# Selecting from crystals of space group Cmm2 by minimum direct gap

Sought: a crystal among 10 crystals of space group Cmm2 with a minimum direct gap of 3.296 eV, to within 0.090 eV. Calculations use HSE06@PBE in GPAW 26.7.0, one candidate after another. The crystal structures were relaxed beforehand with PBEsol. The mean atomic mass of each candidate is already known:

```json
[
  {"candidate": "SiGe2SnO8", "mean atomic mass (u)": 35.00},
  {"candidate": "Ca2MgHgI2N2", "mean atomic mass (u)": 73.36},
  {"candidate": "Ca2MgZnI2N2", "mean atomic mass (u)": 56.46},
  {"candidate": "Ca2MgCdI2N2", "mean atomic mass (u)": 62.34},
  {"candidate": "Mg3HgSe2S2", "mean atomic mass (u)": 61.95},
  {"candidate": "ZnCd3Se2S2", "mean atomic mass (u)": 78.08},
  {"candidate": "ZrSi2GeO8", "mean atomic mass (u)": 29.00},
  {"candidate": "Ga3In5N8", "mean atomic mass (u)": 55.96},
  {"candidate": "SiGeSn2O8", "mean atomic mass (u)": 38.84},
  {"candidate": "HfSiSn2O8", "mean atomic mass (u)": 47.67}
]
```

Among crystals of space group Cmm2, a higher mean atomic mass mostly goes with a smaller minimum direct gap, according to earlier results. The choice of candidate follows this.

The first candidate is ZnCd3Se2S2, and its minimum direct gap comes out as 1.817 eV.

That lies below the target. Choosing a lower mean atomic mass leads to Ca2MgZnI2N2, at 56.46 u, which gives 1.764 eV.

Against expectation, the value for Ca2MgZnI2N2 moves off target. Other factors besides mean atomic mass play a part, and the search goes on. Since the value is too low, SiGe2SnO8 follows, with its lower mean atomic mass of 35.00 u. The result is 3.616 eV.

By a straight line through the last two results, the target lies at a mean atomic mass of roughly 38.71 u. Next is SiGeSn2O8 (38.84 u), with a result of 3.314 eV.

This crystal meets the target within the tolerance, which ends the search.